# Matching a required density within a set of crystals of space group Pmma

Among 12 crystals of space group Pmma, the search looks for one with a density of 13.19 g/cm³, within 0.20 g/cm³. Each candidate is calculated separately with PET-MAD-S 1.6 in UPET.

Each candidate's mean atomic mass is available in advance and appears in the table below.

| candidate | mean atomic mass (u) |
|---|---|
| VMoC2 | 42.73 |
| Na2Mg2SbAs | 48.55 |
| MgHfZn4 | 77.39 |
| HfSnO4 | 60.20 |
| HfTiGe2 | 92.90 |
| VWB4 | 46.34 |
| SiGe | 50.36 |
| Pt2SiGe | 122.72 |
| CuPdSn2 | 101.85 |
| Cu3AuSn4 | 107.81 |
| IrMoO5 | 52.60 |
| SiSn | 73.40 |

In crystals of space group Pmma, the density is mostly higher when the mean atomic mass is higher, as earlier results show. The search uses this trend to pick candidates.

1. First calculated is Na2Mg2SbAs. Its density comes out as 3.22 g/cm³.
2. Too low. The next candidate, Pt2SiGe, has a higher mean atomic mass of 122.72 u and gives 13.19 g/cm³.

That is within the tolerance, which ends the search with this crystal.